**Finding a crystal with a target degree of spin polarisation near the Fermi level among crystals that contain iron**

We search among 11 crystals that contain iron for a crystal with a degree of spin polarisation near the Fermi level of 61.78 %, within 3.00 %. We calculate the degree of spin polarisation near the Fermi level for one candidate at a time with BEEF-vdW in VASP. Before computing these values, we optimize the structures with PBEsol.

We list the known mean atomic mass of the candidates below.

```
candidate	structure	mean atomic mass (u)
FeIr7	Fm-3m	175
FeCu7	Fm-3m	63
InFe6Si	R-3m	60
Fe6SiPb	R-3m	71
GaFe3Co4	P4/mmm	59
FeRu7	Fm-3m	95
Fe6SiSn	R-3m	60
Fe2O3	R-3c	32
Fe2Co5Ni2Si	P4/mmm	55
CrFeCoGe	F-43m	60
Fe3Co2	I4/mmm	57
```

The choice of candidates follows a trend seen in earlier results for crystals that contain iron. In these, a higher mean atomic mass usually comes with a lower degree of spin polarisation near the Fermi level. The first candidate is Fe2O3, whose degree of spin polarisation near the Fermi level comes out at 99.91 %. A higher mean atomic mass should lower the result, so we calculate Fe6SiPb, with 71 u, and find 20.86 %. A straight line through the last two results puts the target at a mean atomic mass of about 51 u. Of the remaining candidates, Fe2Co5Ni2Si comes closest (55 u) and gives 59.53 %. The crystal thus meets the target of 61.78 %, and no further candidate is needed.